Al2Ga2InN5 (R3m): strain along [1-100] under uniaxial stress required for a specified density

The density of Al2Ga2InN5 (R3m) depends on the strain along [1-100] under uniaxial stress, and PBEsol runs in VASP are used to find where it reaches 5.25 g/cm³, within 0.01 g/cm³. The set of permitted settings is limited to -1.5, 0, +1.5 and +3 %.

A first calculation at +1.5 % gives 5.29 g/cm³.

The result is too high, and because stretching a crystal usually lowers its density, the search moves to +3 %. This run gives 5.25 g/cm³. The target of 5.25 g/cm³ is met within the tolerance after two runs.